**Screening crystals of space group Pm by their density of states near the Fermi level**

Which of 13 crystals of space group Pm has a density of states near the Fermi level of 0.404 states/eV per atom, within 0.008 states/eV per atom? To find out, we calculate the density of states near the Fermi level with PBE in CP2K, one candidate at a time. The structures themselves come from an earlier relaxation with LDA, not from the method used for the properties. For each candidate we already know the mean atomic mass, as the following table shows.

| candidate | mean atomic mass (u) |
|---|---|
| NiPt2IrSi4 | 94 |
| PdPt3Si3Ge | 106 |
| Mn2FeCoB4 | 33 |
| Hf2CoPtSi4 | 90 |
| Ni3PdSi4 | 49 |
| Ga3Au2Ir2Si3 | 107 |
| Ga3Au2Ir2Sn3 | 134 |
| Al3Ga3Au2Ir2 | 107 |
| FeCoNi2B4 | 34 |
| MnFe2NiB4 | 34 |
| FeCoPt2B4 | 69 |
| FeCoPd2B4 | 46 |
| Ti2PtIrSi4 | 74 |

To choose among the candidates, we relied on a trend seen in earlier results for crystals of space group Pm: a higher mean atomic mass mostly goes with a lower density of states near the Fermi level.

First we calculate Ti2PtIrSi4, which gives 0.431 states/eV per atom. We need to bring the value down, so the next crystal should have a higher mean atomic mass. We pick Hf2CoPtSi4 (90 u) and get 0.403 states/eV per atom. That matches the target of 0.404 states/eV per atom, and so this crystal is the one sought. The search took two runs in total.